The uniaxial strain along z is to be found at which CdGa2Te4 (I-4) has a shortest interatomic distance of 2.615 Å, within 0.001 Å. Calculations are done with PBEsol in the unnamed plane-wave code. Only the settings -3, -2.25, -1.5, -0.75 and 0 % can be used for runs.

First, 0 % is tried, giving 2.631 Å. So far the result is too high. It is known that stretching a crystal usually moves its atoms apart. The next setting was therefore −1.5 %, which gave 2.622 Å. The last two runs, joined by a straight line, point to about −2.67 %. At −3 %, the nearest available, 2.615 Å is obtained. This is close enough to the target. The search was completed in three runs.